**Picking out one of the sheets that contain selenium by its minimum direct gap**

Here we have 12 sheets that contain selenium, and we want the one whose minimum direct gap is 0.862 eV, within 0.060 eV. We'll compute minimum direct gap candidate by candidate with PBE+D3(BJ) in VASP 6.6.1. From earlier calculations we already know the mean nearest-neighbour distance for every candidate. The table lists them.

```
candidate                                  form  mean nearest-neighbour distance (Å)
Sb2TeSe2                turned 180°, Se over Sb                               2.9065
GaInSe2                    parallel, Se over In                               2.5727
Sb2Se3         turned 180°, Se over a deeper Se                               2.8318
GaIn5Se4S2                         single layer                               2.5506
In6Te3Se2S                         single layer                               2.7238
BiSbSe3                                3 layers                               2.8628
Sb4SeS5                                2 layers                               2.6993
Al2TeSe                    parallel, Se over Al                               2.5494
ScBi2SbTe4Se2                          2 layers                               2.8919
GaInTeSe          turned 180°, Te over a hollow                               2.6485
WSe2                        parallel, Se over W                               2.5376
Bi4Sb2Te6Se3                           2 layers                               2.9899
```

Here's a helpful pattern: among sheets that contain selenium, the mean nearest-neighbour distance and the minimum direct gap tend to move in opposite directions. A larger mean nearest-neighbour distance mostly means a smaller minimum direct gap.

Starting with GaIn5Se4S2, the result is 1.795 eV.

The value being too high, the search turns to Sb2Se3, which has a larger mean nearest-neighbour distance (2.8318 Å). Its calculated value is 0.373 eV.

Fitting a straight line through the last two results, we'd want a mean nearest-neighbour distance of roughly 2.7351 Å. In6Te3Se2S comes closest among the rest at 2.7238 Å. It gives 1.260 eV.

If you put the results so far next to the rule that guided the search, the window for mean nearest-neighbour distance is 2.7238 Å to 2.8318 Å. That's where the crystal we're after should be. The trouble is that none of the remaining candidates lands there. Our nearest result is for In6Te3Se2S: 1.260 eV.